### Choice of the thickness of a film with (010) faces for a prescribed surface energy of HfTiN (Cmmm)

We determine the thickness of a film with (010) faces at which the surface energy of HfTiN (Cmmm) reaches 2.858 J/m² within 0.003 J/m², using PBEsol calculations in VASP 6.6.1. Calculations are available only at the following settings: 3.7, 7.5, 11.2 and 14.9 Å.

The search starts at 3.7 Å, giving 2.723 J/m². With the first result, obtained at the end of the range, lying below the target, the remaining candidates all lie on one side. 11.2 Å follows and yields 2.853 J/m². The target is not yet reached, though the direction is correct. At 14.9 Å the result is 2.860 J/m². This lies within the tolerance, and the search ends.